## A target volume per atom for NbPt3Se2S6 (P2/m): search over the biaxial strain in the (100) plane

The volume per atom of NbPt3Se2S6 (P2/m) is to be brought to 18.53 Å³, within 0.03 Å³. The required biaxial strain in the (100) plane is found by runs with PBE+D3(BJ), done in GPAW. Calculations can be carried out at -3, -2, -1 and 0 %, and at no other settings.

The first run is made at 0 %. It gives 18.71 Å³. -1 % is chosen next. The reason is that the current value is too high and stretching a crystal usually gives it more volume. The run at -1 % gives 18.58 Å³.

The target is approached but not reached. A run further on, at -3 %, gives 18.31 Å³. The target lies between the results at -3 % and -1 %. So -2 % is tried next, between them. It gives 18.44 Å³. Between -2 % and -1 %, no further settings are available. The target of 18.53 Å³ falls between their results, but neither is within the tolerance. The closer value, 18.58 Å³, is given by -1 %. By a straight line between the two results, the target would be reached at about -1.4 %.